The question in this section is which of 11 lanthanum-doped crystals has a change in volume per atom of 4.221 %, to within 0.200 %. The change in volume per atom was calculated one candidate at a time with r2SCAN in VASP 6.6.1.

Earlier calculations give the distance to the site's neighbours for every candidate, as shown in the following table.

| candidate | crystal structure | defect | mean distance to neighbours (Å) |
|---|---|---|---|
| BaFe2As2 | I4/mmm | La-doped, cell of 25 atoms | 3.645 |
| ThB6 | Pm-3m | La-doped, cell of 28 atoms | 3.029 |
| ScNbO4 | P2/c | La-doped, cell of 24 atoms | 2.387 |
| ThPtSn | half-Heusler | La-doped, cell of 24 atoms | 3.027 |
| Ca5P8 | C2/m | La-doped, cell of 26 atoms | 3.071 |
| Y2TaNbO8 | C2 | La-doped, cell of 24 atoms | 2.461 |
| YB2 | P6/mmm | La-doped, cell of 24 atoms | 2.797 |
| MgZnO2 | P4/mmm | La-doped, cell of 32 atoms | 2.344 |
| Sr3AlO4F | I4/mcm | La-doped, cell of 36 atoms | 2.815 |
| ThSiO4 | I4_1/amd | La-doped, cell of 48 atoms | 2.481 |
| BaAu5 | P6/mmm | La-doped, cell of 36 atoms | 3.531 |

Previous results indicate that, for lanthanum-doped crystals, those with a larger distance to the site's neighbours tend to have a smaller change in volume per atom. I used this to select the candidates.

1. The search started with La-doped YB2, giving a change in volume per atom of 2.308 %.
2. As this is too low, a crystal with a smaller distance to the site's neighbours was needed, and La-doped ThSiO4, at 2.481 Å, gives 0.543 %.
3. For La-doped ThSiO4 the value went the wrong way, which shows that the distance to the site's neighbours does not decide everything. The search carries on from here. Since the result is too low, I moved to La-doped MgZnO2, whose distance to the site's neighbours is smaller at 2.344 Å, and this gives 8.222 %.
4. Based on a straight line through the last two results, the distance to the site's neighbours needed is about 2.415 Å. The closest remaining candidate is La-doped ScNbO4 (2.387 Å), giving 4.216 %.

This lies close enough to the target of 4.221 %, so the search ended with this crystal after four runs.